The question was at which thickness of a film with (001) faces the work function of TiSi2 (Cmcm) would come to 4.578 eV, with a tolerance of 0.001 eV. Calculations with r2SCAN+rVV10 in VASP 6.6.1 were used to answer it. The crystal structures had been relaxed beforehand with r2SCAN. Runs were limited to 3.6, 5.3, 7.1 and 8.9 Å, and the answer was sought among these settings only.

We started at 8.9 Å, which gave 4.607 eV.

The first result, obtained at the end of the available range, was too high. Only one direction was left to search, and 7.1 Å was tried next. It gave 4.578 eV. This was within the tolerance, and the search ended there.